**Screening crystals of three elements for a chosen band gap**

Our task is to find, among 13 crystals of three elements, a crystal whose band gap equals 1.468 eV within 0.100 eV. Calculations with PBE+D3 in GPAW 26.7.0 are carried out for one candidate at a time. The structures on which these results rest had been relaxed with PBEsol beforehand.

Each candidate's mean atomic mass is known already, and the table below lists it.

| candidate | structure | mean atomic mass (u) |
|---|---|---|
| Al4CuAu | I422 | 61 |
| MgGa2O4 | spinel | 33 |
| InBiSe | P3m1 | 134 |
| Zn4SeS3 | P3m1 | 55 |
| Ge3N2O3 | Cmc2_1 | 37 |
| Zn2TeS | P3m1 | 73 |
| MgCuP | Pnma | 40 |
| Li2Zn3Te4 | P-43m | 80 |
| GaIn3N4 | P3m1 | 59 |
| InCuSe2 | I-42d | 84 |
| AlGa2P3 | Cm | 43 |
| In4AsN3 | P3m1 | 72 |
| AlHO2 | Pnma | 15 |

Earlier results for crystals of three elements show that those with a higher mean atomic mass mostly have a smaller band gap. This guides the choice of the next candidate.

Starting with InBiSe, we obtain 0.000 eV. This is too low, so a crystal with a lower mean atomic mass is taken next: Li2Zn3Te4, with a mean atomic mass of 80 u. It gives 1.512 eV. This crystal is therefore the one sought, and the search ends here.